# Which biaxial strain in its plane gives PdTe2 (single layer) the wanted ionisation energy

The aim is the biaxial strain in its plane at which the ionisation energy of PdTe2 (single layer) comes to 5.701 eV, within 0.006 eV. The runs use HSE06@PBE in GPAW. The geometries used here were relaxed with r2SCAN in an earlier step. No setting other than -2, -1, 0, +1 and +2 % can be run.

Run one, at 0 %: 5.655 eV. Below the target, and with one run the way to go is unclear. The run at +2 % gives 5.713 eV. The target sits between the runs at 0 % and +2 %. The run at +1 % in between gives 5.699 eV. This is within the tolerance, so the search ends. Exactly 5.701 eV would follow at about +1.14 %, by interpolation between the runs.